The biaxial strain in the (001) plane at which the minimum direct gap of H2C7S6 (P-1) comes to 2.526 eV, within 0.009 eV, is sought. Calculations were performed with DD-r2SCANH in VASP 6.6.1. All calculations were performed on structures previously relaxed with r2SCAN+D3(BJ). No settings other than -3, -2, -1 and 0 % were considered in the calculations.

The search is started at 0 %, where 2.716 eV is obtained. A value that was too high was obtained in the first run, which used one of the two extreme settings. The remaining candidates all lay on one side, and -2 % was taken next. The result was 2.643 eV. The last step was in the right direction but insufficient, so the search is continued at -3 %, where 2.528 eV is obtained. The target 2.526 eV is thereby reached within the tolerance, and no further runs were made.